To find the pressure at which Ca3PbO (Pm-3m) has a density of 5.09 g/cm³ (within 0.01 g/cm³), I ran PBE calculations in VASP. Only 0, 1, 2 and 3 GPa are available as settings for the runs.

The first run is at 0 GPa and gives 4.92 g/cm³. So far the value is too low. The next setting follows from the fact that pressure raises the density, which points to 2 GPa. Its result is 5.10 g/cm³. With this result inside the tolerance, the search is complete after two runs.